**Search for a given defect formation energy among magnesium interstitials in crystals that contain selenium**

Calculations with PBEsol in VASP 6.6.1, done one candidate at a time, are used to find which of 10 magnesium interstitials in crystals that contain selenium has a defect formation energy of 0.36 eV within 0.09 eV. Each candidate's maximum shift of a host atom, taken from earlier calculations, is shown in the following table.

| candidate | crystal structure | defect | max. shift of a host atom (Å) |
|---|---|---|---|
| Mg3SeS2 | I-4m2 | Mg interstitial, cell of 31 atoms | 0.465 |
| MgAl2Se2S2 | I4_1md | Mg interstitial, cell of 29 atoms | 1.735 |
| MgSc2Se4 | spinel | Mg interstitial, cell of 29 atoms | 1.958 |
| MgSe2O5 | Pbcn | Mg interstitial, cell of 33 atoms | 1.241 |
| Mg2Zn2SeS3 | P3m1 | Mg interstitial, cell of 33 atoms | 2.838 |
| MgZnCd4Se6 | Cm | Mg interstitial, cell of 37 atoms | 3.148 |
| MgZnSeS | P3m1 | Mg interstitial, cell of 49 atoms | 2.622 |
| MgSe | wurtzite | Mg interstitial, cell of 37 atoms | 0.241 |
| Mg2Zn4Te3Se3 | P3m1 | Mg interstitial, cell of 37 atoms | 2.702 |
| MgCd2SeS2 | Cm | Mg interstitial, −2.4% biaxial strain in the (11-20) plane, cell of 25 atoms | 1.737 |

Earlier results for magnesium interstitials in crystals that contain selenium show that those with a larger maximum shift of a host atom mostly have a lower defect formation energy. This guides the choice among the candidates. The Mg interstitial in Mg3SeS2 comes first. Its defect formation energy is 2.89 eV. Since the result exceeds the target, the Mg interstitial in Mg2Zn4Te3Se3 follows, its maximum shift of a host atom being larger at 2.702 Å. The result is 0.95 eV. With the result too high, the Mg interstitial in MgZnCd4Se6 is chosen for its larger maximum shift of a host atom of 3.148 Å. It returns 0.35 eV. This is the crystal the search was looking for, found after three runs.